**Selecting from crystals that contain aluminium by their band gap**

Among 9 crystals that contain aluminium, which one reaches a band gap of 1.1 eV within 0.2 eV? The band gap is calculated for a single candidate at a time, using PBE in Quantum ESPRESSO.

Earlier calculations provide the volume per atom of every candidate. We collect them in the following table.

```
candidate	structure	volume per atom (Å³)
LiAlC	P6_3/mmc	12.112
AlGa3Sb2As2	R3m	26.872
AlCu	WC type	13.703
Al4CoNi2Pt	I4/mmm	12.785
TaNbAl2O8	Immm	10.564
NaLiAl2O4	Pc	11.693
Al2Ga2AsP3	Amm2	21.500
LiAlO2	P6_3/mmc	10.022
AlCuSn2O6	R3	11.342
```

Earlier results for crystals that contain aluminium show that those with a larger volume per atom mostly have a smaller band gap, and we use this to guide the choice.

The first candidate is AlCu, and its band gap comes out as 0.0 eV.

Since this falls short, the next candidate should have a smaller volume per atom. We take LiAlO2, with 10.022 Å³, and get 3.9 eV.

The straight line through the last two results meets the target at a volume per atom of about 12.665 Å³, so Al4CoNi2Pt, with 12.785 Å³, comes next. It gives 0.0 eV.

A linear estimate from the last two results places the target near a volume per atom of 12.006 Å³. The closest remaining candidate is LiAlC, at 12.112 Å³, which gives 1.8 eV.

The results so far and the rule that guided the search indicate that the crystal we are after should have a volume per atom between 12.112 Å³ and 12.785 Å³. None of the untried candidates falls in that range, so the search ends here without a match. The closest result was that of LiAlC, at 1.8 eV.